The aim is to find the thickness of a film with (110) faces at which the minimum direct gap of GaP (zinc blende) reaches 1.729 eV, within 0.010 eV, using PBEsol calculations in SIESTA. Before these calculations, all structures were relaxed with PBE. Runs are possible only at the following settings: 3.9, 7.8, 11.7 and 15.6 Å.

Starting at 7.8 Å, the calculation gives 1.824 eV. Since the value is too high and a single run gives no direction, 3.9 Å is tried next, with a result of 2.079 eV. Next comes 11.7 Å, on the other side, because the last step moved away from the target. The result is 1.753 eV. Next comes 15.6 Å, further along the same direction, because the last step was too small. The result is 1.727 eV. This lies within the tolerance, so the search ends here.